### Choosing a crystal with a set minimum direct gap from a group of crystals of three elements

I wanted to find out which of 12 crystals of three elements had a minimum direct gap of 0.453 eV, within 0.100 eV. The candidates were calculated one at a time with PBE in PySCF 2.15.1. For the geometry, structures that had previously been relaxed with r2SCAN were used. The following table lists the candidates with their mean atomic mass, which did not need to be calculated.

```
candidate         structure  mean atomic mass (u)
Pb3SeS2              I4/mmm                 127.4
BaPCl                    Cc                  67.9
ZrHf2O6               P-3m1                  60.5
Cs2PtC2               P-3m1                  97.0
Si7SnC8                  Pm                  25.7
CsSnBr3    cubic perovskite                  98.3
Pb2SeS                 R-3m                 131.4
LuNbO4                P-4m2                  55.3
CsPbBr3    cubic perovskite                 116.0
Hf2SnO6               P-3m1                  63.5
Mg2ZnN2               P-3m1                  28.4
Tl3AsS3                 R3m                 112.0
```

The choice was guided by earlier results for crystals of three elements, in which a higher mean atomic mass was mostly found together with a smaller minimum direct gap.

The first calculation was for BaPCl, and the result was 0.761 eV.

This was too high, so a crystal with a higher mean atomic mass was chosen next: CsSnBr3, whose mean atomic mass was 98.3 u. It gave 0.597 eV.

A straight line through the last two results put the target at a mean atomic mass of about 125.0 u. Of the remaining candidates, Pb3SeS2 came closest, with 127.4 u, and it gave 0.385 eV.

This crystal was therefore the one sought, found after three runs.